### Screening crystals of space group P-6m2 for a chosen maximum atomic spin moment

The task is to find, among 15 crystals of space group P-6m2, a crystal with a maximum atomic spin moment of 1.2 μB, give or take 0.1 μB. We compute the candidates one by one with LDA in SIESTA 5.4.2. All crystal structures had been relaxed with PBE before these calculations. The table lists the density of states near the Fermi level of each candidate from earlier calculations.

| candidate | DOS within 0.2 eV of the Fermi level (states/eV per atom) |
|---|---|
| Al5Co3Ni2 | 0.946 |
| Y2MnCrO6 | 0.275 |
| Y2Mn2N3Cl3 | 0.225 |
| Co4WMo3 | 1.142 |
| BaSrV2O6 | 0.481 |
| Co2PdIrGe2 | 1.141 |
| Co2PdRuGe2 | 1.273 |
| AlCo4Si | 1.556 |
| Co2PdPtGe2 | 1.038 |
| Sc2Mn2N3Cl3 | 0.189 |
| Al5Co3Ru2 | 0.889 |
| Co5Pd | 0.948 |
| Mn2In2N3Cl3 | 0.181 |
| Al5Co3Rh2 | 0.920 |
| Al5Co3Ir2 | 1.057 |

Among crystals of space group P-6m2, density of states near the Fermi level and maximum atomic spin moment mostly move in opposite directions: a higher density of states near the Fermi level tends to mean a smaller maximum atomic spin moment. This guides our choice. We start with Co2PdRuGe2, which gives 0.7 μB. This is too low, so we pick a crystal with a lower density of states near the Fermi level: Co2PdIrGe2, at 1.141 states/eV per atom. It gives 0.9 μB. A straight line through the last two results puts the target at a density of states near the Fermi level of about 0.943 states/eV per atom. Of the remaining crystals, Al5Co3Ni2 comes nearest (0.946 states/eV per atom). It gives 1.7 μB. A line through the last two points suggests a density of states near the Fermi level of roughly 1.068 states/eV per atom. Among those left, Al5Co3Ir2 is closest at 1.057 states/eV per atom and gives 1.4 μB. Summary: no hit. Expected density of states near the Fermi level: between 1.057 states/eV per atom and 1.141 states/eV per atom, based on the results and the search rule. Untried candidates in that range: none. Closest result: Al5Co3Ir2, with 1.4 μB.